Target density of HfPtSi (Pnma) and the corresponding biaxial strain in the (001) plane

The question is at which biaxial strain in the (001) plane the density of HfPtSi (Pnma) comes to 13.88 g/cm³, within 0.01 g/cm³. It was answered by calculations with PET-OMat-S+D3(BJ) using UPET 0.3.1. Only the values 0, +0.5, +1 and +1.5 % can be sampled in the calculations.

The calculation at 0 %, the first of the series, gave 14.15 g/cm³. Because stretching a crystal usually lowers its density, a value that is too high indicates on which side the next setting should lie. Accordingly, +0.5 % was tried, with a result of 14.06 g/cm³. By a linear estimate, the target is reached at about +1.50 %. The run at the nearest setting, +1.5 %, yielded 13.88 g/cm³. This result is within the tolerance, so the search was concluded.